The task is to find, among 11 crystals of space group Pmmm that contain tungsten, a crystal whose density is 18.1 g/cm³ within 0.4 g/cm³. Calculations with r2SCAN in VASP treat one candidate after another.

The table below gives the known mean atomic mass of every candidate.

| candidate | mean atomic mass (u) |
|---|---|
| TaWO4 | 71.46 |
| TiNbAl12W2 | 52.01 |
| TaNbAl12W2 | 60.33 |
| Ta3AgPtW3 | 174.66 |
| W2SiGe | 117.10 |
| W3GeO8 | 62.68 |
| Ta3W5 | 182.76 |
| ReW2TeO12 | 54.59 |
| Ti2VWSi4 | 55.36 |
| NbWMo6 | 106.56 |
| TiWO4 | 49.28 |

Among crystals of space group Pmmm that contain tungsten, a higher mean atomic mass has mostly gone with a higher density in earlier results, and the search uses this.

1. The calculation for Ti2VWSi4, the first candidate, gives 6.5 g/cm³.
2. Too low. The next candidate should have a higher mean atomic mass, so we take Ta3W5 (182.76 u). Its result is 18.3 g/cm³.

Its value matches the target of 18.1 g/cm³ within the tolerance, so this is the crystal the search looked for.